Using MACE-MPA-0 in MACE, we search 10 crystals of space group Amm2 for one with a Debye temperature of 401.2 K, allowing a deviation of 10.0 K. Candidates are calculated one at a time. From earlier calculations, the candidates have the following values of volume per atom.

| candidate | volume per atom (Å³) |
|---|---|
| In2Ag8AuSb | 19.577 |
| Al3NiCuPt | 13.580 |
| Hf4Ti4CN7 | 10.817 |
| MgFeS2O8 | 11.995 |
| Ta3B2C | 11.899 |
| TaReW | 16.294 |
| Mg3CdO4 | 13.924 |
| Fe3CoNiPd | 12.336 |
| Al4AsP3 | 21.268 |
| Ga2In2Sb3As | 31.384 |

We can narrow the search with a trend seen in earlier results for crystals of space group Amm2: those with a larger volume per atom mostly have a lower Debye temperature. First, we calculate In2Ag8AuSb. The result is 157.0 K. The value lies below the target. We therefore choose a crystal with a smaller volume per atom, namely Hf4Ti4CN7 (10.817 Å³), which gives 588.4 K. From a linear estimate, a volume per atom of about 14.618 Å³ should hit the target. Of the remaining crystals, Mg3CdO4 is closest at 13.924 Å³, and its result is 401.0 K. Since this is close enough to 401.2 K, we have found the crystal and stop here after three runs.